Search among crystals that contain nitrogen for a crystal with a given band gap

Calculations with HSE06@PBE in GPAW were run on one candidate at a time to find which of 11 crystals that contain nitrogen had a band gap of 1.2 eV, within 0.1 eV. Structural relaxation had been done earlier with PBE, and those structures were used as input.

For each candidate, the mean atomic mass was known beforehand:

| candidate | structure | mean atomic mass (u) |
|---|---|---|
| Al3PN2 | Cmc2_1 | 23.32 |
| NaNO3 | R-3c | 17.00 |
| Ca6SbAsN2 | Fm-3m | 46.52 |
| Y3Al2BN6 | P3m1 | 34.63 |
| AlIn2N3 | P3m1 | 49.77 |
| InAlN2 | Pna2_1 | 42.45 |
| GaAlN2 | P4/mmm | 31.18 |
| YAl4BN6 | P3m1 | 24.31 |
| Si2GeN4 | R3m | 26.40 |
| Ga2InBN4 | Cm | 40.14 |
| Al3BP2N2 | Pm | 22.71 |

For crystals that contain nitrogen, earlier results indicated that band gap mostly fell as mean atomic mass rose, with a higher mean atomic mass giving a smaller band gap. Candidates were chosen accordingly.

GaAlN2 was calculated first and gave 2.1 eV.

The result was above the target, so the next candidate had a higher mean atomic mass. This was Ga2InBN4 (40.14 u), which gave 2.2 eV.

With Ga2InBN4, the value went the wrong way despite the rule of thumb, so mean atomic mass was not the only factor. The search was continued. Being too high, the value called for a crystal with a higher mean atomic mass. AlIn2N3, at 49.77 u, was chosen and gave 1.2 eV.

The tolerance was met with this crystal, and the search ended.